# The hunt for a set Young's modulus among crystals with the rock-salt structure

Calculations with PBE+D3 in CP2K are made one candidate at a time, to find which of 11 crystals with the rock-salt structure has a Young's modulus of 65.7 GPa, within 10.0 GPa.

For every candidate, the mean nearest-neighbour distance is known from previous calculations:

```
candidate  mean nearest-neighbour distance (Å)
CdS                                     2.7305
CdO                                     2.3857
AgBr                                    2.8869
CaO                                     2.3997
SrO                                     2.5837
AgI                                     3.0572
MgO                                     2.1105
GaN                                     2.1297
KCl                                     3.1935
RbCl                                    3.3734
CdSe                                    2.8449
```

Guided by earlier results for crystals with the rock-salt structure, the search relies on the finding that those with a larger mean nearest-neighbour distance mostly show a lower Young's modulus.

Starting with AgBr, the calculation gives 26.3 GPa. Below the target, then. Next in line is CdS, chosen for its smaller mean nearest-neighbour distance of 2.7305 Å, and it gives 101.4 GPa. The last two points suggest, along a straight line, a mean nearest-neighbour distance near 2.8048 Å. Among those left, CdSe is closest at 2.8449 Å, and its result is 86.7 GPa. After three runs, the search ends without a match. Judging by the results so far and the rule that steered the search, the crystal being sought should have a mean nearest-neighbour distance between 2.8449 Å and 2.8869 Å, yet none of the untried candidates falls in that range. The nearest result came from CdSe, at 86.7 GPa.